Question: which of 13 crystals that contain aluminium has a minimum direct gap of 2.92 eV, within 0.10 eV? We calculate the minimum direct gap one candidate at a time, using PBE in VASP 6.6.1. For each candidate, the volume per atom is known from earlier calculations. The table lists these values.

\begin{tabular}{lrr}
\hline
candidate & structure & volume per atom (Å³) \\
\hline
ScAl6InN8 & R-3m & 9.39 \\
YAl3N4 & Pm & 12.36 \\
Al6GaAs6N & Imm2 & 21.07 \\
AlGa5In2N8 & P3m1 & 12.65 \\
NaLiAl2S4 & P3m1 & 22.00 \\
Al5As4P & R3m & 22.98 \\
YScAlN3 & P2\_1 & 13.91 \\
SrAl2SnO6 & P-3m1 & 12.45 \\
Al2InP3 & R3 & 22.54 \\
AlGaSbP & Pmm2 & 25.19 \\
ScZnAlC2 & P-4m2 & 13.61 \\
GaAl3N4 & Cm & 10.91 \\
NbAlCd2S6 & R3 & 21.73 \\
\hline
\end{tabular}

The choice is guided by earlier results for crystals that contain aluminium. They show that a larger volume per atom mostly comes with a smaller minimum direct gap.

1. Candidate 1 is Al2InP3. It gives 1.80 eV.
2. Below target. The next choice is YScAlN3, with a smaller volume per atom of 13.91 Å³. Its result is 2.31 eV.
3. Too low. We move to a smaller volume per atom and try GaAl3N4 (10.91 Å³). The result is 3.35 eV.
4. Drawing a straight line through the last two results gives a volume per atom of about 12.15 Å³. We pick YAl3N4, whose volume per atom of 12.36 Å³ is closest. It gives 2.94 eV.

This is the crystal the search was after. It took four runs to find it.